The biaxial strain in the (0001) plane at which the in-plane stress of Ge3Sn (P-3m1) reaches 1.6 GPa, within 0.2 GPa, is sought. It is determined by calculations with PBEsol in the unnamed code. The available settings are restricted to -1.6, -0.8, +0.8 and +1.6 %.

Starting at -1.6 %, the calculation yields -2.2 GPa. The current value being too low, the next setting is taken on the side indicated by the fact that more stretching needs more tensile stress. At +0.8 %, 1.1 GPa is found. The result moved toward the target without reaching it. Continuing to +1.6 % gives 2.0 GPa. Although the target of 1.6 GPa lies between the results for the adjacent settings +0.8 % and +1.6 %, both results are outside the tolerance, and the search is closed without a match. The closest value, 2.0 GPa, is obtained at +1.6 %. Interpolating linearly between the two results gives about +1.24 % for the target.